The goal: among 10 crystals with the half-Heusler structure, find a minimum optical phonon frequency of 207.27 cm⁻¹. Within 6.00 cm⁻¹ is fine. The minimum optical phonon frequency comes from PBEsol, run in CP2K, candidate by candidate.

Each candidate has a known bulk modulus from earlier calculations. They are listed below.

| candidate | bulk modulus (GPa) |
|---|---|
| LuNiSb | 105.7 |
| ZnCuP | 110.1 |
| TaCoSi | 220.5 |
| NbFeSb | 177.0 |
| VFeP | 234.2 |
| NbFeBi | 158.1 |
| LiZnP | 69.8 |
| TaCoSn | 172.9 |
| TaPtSi | 203.0 |
| VCoSi | 210.8 |

For crystals with the half-Heusler structure, a higher bulk modulus mostly goes with a higher minimum optical phonon frequency. That is what earlier results show. So it guides our choice.

Start with TaCoSi. It comes out at 271.02 cm⁻¹.

That's above the target. We go for a lower bulk modulus: NbFeBi, with 158.1 GPa. Result: 179.57 cm⁻¹.

Linear estimate: a bulk modulus of about 177.0 GPa. Closest remaining: NbFeSb, at 177.0 GPa. Value: 208.40 cm⁻¹.

Target met. NbFeSb gives 208.40 cm⁻¹, after three runs in total.